**Selecting from crystals of three elements by heat capacity at 300 K**

Runs with PET-OMAD-S in UPET 0.3.1 are used to find a crystal with a heat capacity at 300 K of 22.4 J/(K·mol of atoms), within 0.2 J/(K·mol of atoms). There are 10 crystals of three elements to choose from, and they are calculated one at a time.

The mean nearest-neighbour distance of each candidate is known from earlier calculations. The table lists these values.

| candidate | structure | mean nearest-neighbour distance (Å) |
|---|---|---|
| K2PtC2 | P-3m1 | 2.093 |
| BeAlNi2 | Heusler | 2.377 |
| Ba3SrCl8 | Pm-3m | 3.056 |
| MgZn3Se4 | P-43m | 2.462 |
| K4BrCl3 | Pm-3m | 3.165 |
| ScAlN2 | P4/mmm | 2.143 |
| In2AsN | P-4m2 | 2.325 |
| ZnGeP2 | I-42d | 2.336 |
| NaBiSe2 | R-3m | 2.958 |
| AlIn2Sb3 | P3m1 | 2.740 |

Within crystals of three elements, the heat capacity at 300 K is mostly higher where the mean nearest-neighbour distance is larger. This rule from earlier results directs the search. The first run is for K2PtC2. It gives 21.4 J/(K·mol of atoms). The result is too low. So the search turns to a larger mean nearest-neighbour distance. The choice is In2AsN, at 2.325 Å. Its result is 22.3 J/(K·mol of atoms). The result matches the target of 22.4 J/(K·mol of atoms) within the tolerance. The search ends with this crystal.